Among 10 crystals of two elements, we seek one whose mean nearest-neighbour distance is 2.861 Å, within 0.030 Å. Calculations with PET-MAD-S 1.6+D3(BJ) in UPET check the candidates one at a time. One property is known from the start: the mean atomic mass. The table lists it for every candidate.

| candidate | mean atomic mass (u) |
|---|---|
| SbI3 (P6_3) | 125.62 |
| ZnCl2 (R-3m) | 45.43 |
| LiO (P6_3/mmc) | 11.47 |
| SrF2 (Pmc2_1) | 41.87 |
| SiO2 (I4/mcm) | 20.03 |
| HgS (zinc blende) | 116.33 |
| Ge3N4 (P6_3/m) | 39.13 |
| Ta2O5 (Cmmm) | 63.13 |
| Li3P (P6_3/mmc) | 12.95 |
| BeTe (wurtzite) | 68.31 |

For crystals of two elements, earlier results point one way. When the mean atomic mass is higher, the mean nearest-neighbour distance is mostly larger too. That helps decide which candidate to try.

Ta2O5 comes first. It gives 1.931 Å.

The result is below the target. We turn to a crystal with a higher mean atomic mass: SbI3, at 125.62 u. Its result is 2.856 Å.

That matches the target of 2.861 Å. The search ends here, after two runs.